The question addressed here is which of 12 films that contain oxygen has an electron affinity of 5.562 eV, within 0.100 eV. The electron affinity is calculated with r2SCAN in the unnamed code, one candidate at a time. The calculations were performed on structures relaxed beforehand with PBEsol. The band gap of each candidate is known from earlier calculations and is listed below.

| candidate | crystal structure | film | band gap (eV) |
|---|---|---|---|
| SbPO4(010) | P2_1/m | 18.2 Å | 4.09 |
| MgZn4O5(100) | I-4 | 3.6 Å | 1.82 |
| ScGaO3(11-20) | R3c | 7.7 Å | 3.46 |
| SnO2(001) | rutile | 4.8 Å | 0.97 |
| Na2PbO2(010) | P2_12_12_1 | 13.5 Å | 2.52 |
| Mg3ZnO4(10-10) | – | 12 Å, Zn at the surface | 2.66 |
| Hf2SO3(001) | – | 10 Å, S at the surface | 3.10 |
| In2Ag3BiO6(010) | C2/m | 10.2 Å | 1.84 |
| WTeO6(10-10) | R-3 | 5.9 Å | 2.38 |
| ZrTiPb2O6(010) | Amm2 | 8.0 Å | 3.18 |
| CdTiO3(10-11) | R-3 | 4.3 Å | 2.87 |
| Cu2O(111) | Pn-3m | 4.9 Å | 0.98 |

For films that contain oxygen, earlier results indicate that the electron affinity is mostly smaller where the band gap is larger. The choice of the next candidate follows this.

A first calculation for In2Ag3BiO6(010) yields 3.345 eV. This is too low, so a crystal with a smaller band gap is taken next: SnO2(001), whose band gap is 0.97 eV. It gives 5.547 eV. The result matches the target of 5.562 eV, so this is the crystal that was looked for.